The biaxial strain in the (100) plane at which the Fermi velocity of PtW (Pmma) attains 4.554 ×10⁵ m/s, within 0.006 ×10⁵ m/s, was located by means of r2SCAN calculations in GPAW 26.7.0. Runs are available at -3, -2, -1 and 0 % and at no other settings.

We began at −1 %, which yielded 4.486 ×10⁵ m/s. The value is too low, and one point alone does not indicate the direction of the trend. A second run at −2 % gave 4.528 ×10⁵ m/s.

From a linear estimate through the last two runs, the target should be reached at roughly −2.6 %. At −3 %, the closest accessible setting, the value was 4.555 ×10⁵ m/s. The result is within the tolerance, and no further runs were needed. In total the search took three runs.